Picking out a crystal of wanted volume per atom from crystals of four elements

We search 11 crystals of four elements for one with a volume per atom of 23.2 Å³, within 0.7 Å³, computing candidates one by one with PBE in the unnamed code.

Below, every candidate appears with its known mean atomic mass.

| candidate | structure | mean atomic mass (u) |
|---|---|---|
| CaMgGeSe3 | P-6 | 62.32 |
| RbNaH2O2 | Pm | 23.75 |
| Sc2Ni2Br3N3 | P-6m2 | 48.90 |
| Cs7K5In2As6 | Pm | 90.25 |
| Zr2NbAl3N6 | P3m1 | 36.70 |
| LaScTa2Se8 | Cm | 98.13 |
| Al2GaBN4 | Pm | 23.82 |
| LiZrNbAu | Pmm2 | 97.01 |
| Ba2TaRuO6 | P4/mmm | 65.27 |
| BaSr3Zr4O12 | Im-3m | 47.85 |
| ScNbInC | P6_3mc | 66.17 |

Earlier results for crystals of four elements show that those with a higher mean atomic mass mostly have a larger volume per atom. This guides the choice of candidates.

1. We start with BaSr3Zr4O12, which gives 14.7 Å³.
2. The value lies below the target. Next is ScNbInC, whose mean atomic mass of 66.17 u is higher, and it gives 17.0 Å³.
3. With the result too low, we turn to Cs7K5In2As6, which has a higher mean atomic mass (90.25 u). Result: 42.2 Å³.

In short, no crystal was found for the target of 23.2 Å³ after three runs. Judging by the results and the search rule, the mean atomic mass should lie between 66.17 u and 90.25 u, and no candidate left untried lies there. The closest so far is ScNbInC's 17.0 Å³.